Calculations with LDA in SIESTA 5.4.2 were run on 14 crystals that contain fluorine, one at a time, to find one whose longitudinal speed of sound reached 4.02 km/s within 0.08 km/s. The mean atomic mass of each candidate was already known:

```
candidate,mean atomic mass (u)
ZnTlF3 (cubic perovskite),65.35
RbAgF3 (cubic perovskite),50.07
BaF2 (fluorite),58.44
ZnCd2F6 (P-3m1),44.91
KCoF3 (cubic perovskite),31.01
KMgF3 (cubic perovskite),24.08
KZnF3 (cubic perovskite),32.29
RbMgF3 (cubic perovskite),33.35
Ba3SrF8 (Pm-3m),54.30
MgCd2F6 (P-3m1),40.35
MgAgF3 (cubic perovskite),37.83
BaSr3F8 (Pm-3m),46.01
Cs2CdPbF6 (Fm-3m),69.94
Cd2HgF6 (P-3m1),59.93
```

Guide for the choice: in earlier results for crystals that contain fluorine, those with a higher mean atomic mass mostly had a lower longitudinal speed of sound.

First candidate: MgAgF3. Its longitudinal speed of sound came out as 5.72 km/s. Too high, so a crystal with a higher mean atomic mass was taken next: ZnTlF3 (mean atomic mass 65.35 u). It gave 4.26 km/s. A linear estimate gave a mean atomic mass of about 69.87 u for the target. Among the remaining crystals, Cs2CdPbF6 (69.94 u) came nearest. It gave 3.99 km/s. Its result lay within the tolerance, so this was the crystal looked for. The search ended after three runs.